**Matching a desired band gap within a set of crystals that contain germanium**

The question here is which of 14 crystals that contain germanium has a band gap of 2.3 eV, to within 0.2 eV. I calculated the band gap of the candidates one after another with r2SCANh, using VASP 6.6.1. I took the crystal structures from earlier relaxations performed with PBE.

I list below the mean atomic mass of each candidate, which is known in advance.

| candidate | structure | mean atomic mass (u) |
|---|---|---|
| ZrGeO4 | P-4m2 | 37.98 |
| LuScSiGeO7 | P1 | 39.33 |
| SiGeO4 | P-42_1m | 27.45 |
| Si2GeSn | P3m1 | 61.88 |
| TiGeO3 | Amm2 | 33.70 |
| Mg2TiGeO6 | R3 | 26.51 |
| Si7Ge | I-42m | 33.65 |
| Ti2CdGeO6 | R3 | 37.68 |
| Si14GeSn | Amm2 | 36.53 |
| Si6GeSn | P-42m | 44.98 |
| ZnGeO3 | Ibam | 37.20 |
| GeCO4 | Cc | 24.77 |
| Si3GeO8 | P3 | 23.74 |
| TiPtGe | half-Heusler | 105.19 |

The choice of candidates was guided by earlier results for crystals that contain germanium, in which a higher mean atomic mass was mostly accompanied by a smaller band gap.

1. The first candidate was Si2GeSn, for which I obtained a band gap of 0.0 eV.
2. That is too low. Moving to a lower mean atomic mass, I calculated Ti2CdGeO6, whose mean atomic mass is 37.68 u, and found 2.3 eV.

With this result inside the tolerance, I identified this crystal as the one sought.